I ask at which biaxial strain in the (0001) plane the minimum direct gap of Al2O3 (R-3c) reaches 6.181 eV, within 0.050 eV, and answer it with PBE calculations in VASP. Calculations can be done at -2, -1, 0, +1 and +2 % and at no other settings.

A first calculation at 0 % yields 5.853 eV.

The value is below the target. A single run does not tell me the direction, so I try +1 % next and get 5.555 eV.

The linear estimate through the last two points is -1.1 %. Taking the nearest available setting, -1 %, I obtain 6.057 eV.

The direction was right but the step too short. At -2 %, further on, the result is 6.216 eV.

This meets the target of 6.181 eV within the tolerance, so no further run is needed.